How the volume per atom of GeSnC14 (P-4m2) depends on biaxial strain in the (001) plane: status of the search

The question for GeSnC14 (P-4m2) is at which biaxial strain in the (001) plane its volume per atom reaches 7.396 Å³, within 0.009 Å³. I am answering it with GFN1-xTB calculations in tblite 0.8.0. For this question I am limited to the settings -1, -0.5, 0, +0.5 and +1 %, and I cannot place runs between them.

I started at 0 %, which gives 7.307 Å³. The value so far was too low. Since stretching a crystal usually gives it more volume, I moved to +1 %, on the side this points to, and obtained 7.394 Å³. This result lies within the tolerance, and I ended the search at this point.